# Tuning the volume per atom of Al3GaAsP3 (R3m) by strain along [0001] under uniaxial stress

This search determines the strain along [0001] under uniaxial stress that brings the volume per atom of Al3GaAsP3 (R3m) to 21.709 Å³, within 0.020 Å³. Calculations use GFN1-xTB and are performed in tblite 0.8.0. Runs are available only at the following settings: -1.2, 0, +1.2 and +2.4 %.

The initial calculation at +1.2 % yields 21.843 Å³. Because stretching a crystal usually gives it more volume, and the value obtained so far is too high, the search moves to -1.2 %. This run gives 21.549 Å³.

The last two results, joined by a straight line, put the target near +0.1 %. The run is made at 0 %, the closest available setting, and gives 21.697 Å³. The search is terminated: the tolerance is satisfied after three runs.